# Finding the biaxial strain in the (001) plane that gives Ga4InAs5 (Imm2) a chosen density

For Ga4InAs5 (Imm2), a density of 5.078 g/cm³ is targeted, with a tolerance of 0.008 g/cm³. The biaxial strain in the (001) plane is varied, and each setting is calculated with PBE in VASP 6.6.1. Only the settings -1, 0, +1 and +2 % are accessible in the calculations.

A first calculation is made at 0 %. It yields 5.133 g/cm³. It is known that stretching a crystal usually lowers its density. With the current value too high, this fixes the side on which the next setting lies. The run at +1 % gave 5.078 g/cm³. The target was 5.078 g/cm³, and this result lies within the tolerance. The search therefore ends.